Adjusting pressure in Mo (bcc) until the density matches the target

Question for this entry: at which pressure does the density of Mo (bcc) come to 10.270 g/cm³ (within 0.010 g/cm³)? I answer it with PBE runs in CP2K. I can only run the calculations at 0, 2, 4, 6 and 8 GPa.

I started at 0 GPa and got 10.013 g/cm³.

The current value is too low, and pressure raises the density. That points me to 2 GPa, which came out at 10.090 g/cm³.

The last two runs, joined by a straight line, point to about 6.7 GPa. The closest I can take is 6 GPa, which gives 10.238 g/cm³.

Still short of the target after a step the right way. I tried 8 GPa, further on: 10.308 g/cm³.

End of search, no setting found. The results for the neighbouring settings 6 GPa and 8 GPa bracket 10.270 g/cm³, yet both miss the tolerance. Best is 6 GPa, giving 10.238 g/cm³. By linear interpolation the target would sit near 6.9 GPa.